# Search over pressure for a chosen lattice parameter a of La2AlAs3 (P-6m2)

I search for the pressure that gives La2AlAs3 (P-6m2) a lattice parameter a of 4.1038 Å (tolerance 0.0020 Å), calculating with PET-OMAD-S in UPET. The settings available to me are 0, 0.5, 1, 1.5 and 2 GPa, and no others.

Starting point: 0 GPa, giving 4.1152 Å. The value so far is too high. Since pressure usually shortens the lattice parameters, I moved to 1 GPa, which gives 4.0901 Å.

The linear estimate from the last two runs is about 0.45 GPa. Nearest setting available: 0.5 GPa. Result: 4.1025 Å. Done: 0.5 GPa gives 4.1025 Å, close enough to 4.1038 Å. Total: three runs.

Table of all runs so far, in the order made:

| pressure (GPa) | a (Å) |
|---|---|
| 0 | 4.1152 |
| 1 | 4.0901 |
| 0.5 | 4.1025 |